It is to be determined at which biaxial strain in the (001) plane the volume per atom of ZrTi3Si8 (C222) reaches 14.55 Å³, within 0.02 Å³. This is answered by calculations with PET-OMAD-S in UPET. No setting other than 0, +0.5, +1 and +1.5 % can be used in a run.

The search is started at 0 %, where 14.43 Å³ is found. So far the result is too low. It is known that stretching a crystal usually gives it more volume. The search is therefore moved to +0.5 %, and 14.55 Å³ is obtained. This result is accepted as within the tolerance, and the search is concluded.